## Searching among crystals of space group P4mm for a chosen net spin moment per atom

Calculations with WC in FLEUR, made one candidate at a time, are used to find which of 11 crystals of space group P4mm reaches a net spin moment per atom of 0.21 μB, within 0.04 μB. The crystal structures had already been relaxed with PBEsol before these calculations were made. Earlier calculations already give the density of states near the Fermi level of each candidate, as the table below shows.

```
candidate    DOS within 0.2 eV of the Fermi level (states/eV per atom)
CdFePtPb                                                           1.0
CoNiCu3Pt                                                          1.0
CoNiPtRu3                                                          1.3
Co3Pd3Pt2                                                          1.0
Zn2Fe3Co3C2                                                        0.7
Co2NiPt                                                            1.1
InCoCu2                                                            0.7
GaCoCu2                                                            0.5
AlCoCu2                                                            0.5
CoCu2Sn                                                            0.6
MnFeCoPd                                                           0.8
```

Looking at earlier results for crystals of space group P4mm, a higher density of states near the Fermi level generally comes with a larger net spin moment per atom. This trend, limited to crystals of space group P4mm, shapes the search.

For CoNiCu3Pt, the first crystal calculated, the net spin moment per atom is 0.36 μB. Since the value is above the target, a crystal with a lower density of states near the Fermi level comes next. MnFeCoPd, whose density of states near the Fermi level is 0.8 states/eV per atom, yields 2.11 μB. MnFeCoPd goes the wrong way, which shows that the density of states near the Fermi level alone does not decide the outcome. The search continues. Since the value is above the target, a crystal with a lower density of states near the Fermi level comes next. AlCoCu2, whose density of states near the Fermi level is 0.5 states/eV per atom, yields 0.05 μB. Since the value is below the target, a crystal with a higher density of states near the Fermi level comes next. Zn2Fe3Co3C2, whose density of states near the Fermi level is 0.7 states/eV per atom, yields 0.51 μB. A straight line through the last two points suggests a density of states near the Fermi level near 0.6 states/eV per atom. Of those left, CoCu2Sn (0.6 states/eV per atom) comes closest, and yields 0.19 μB. That settles it: this is the crystal that meets the target of 0.21 μB.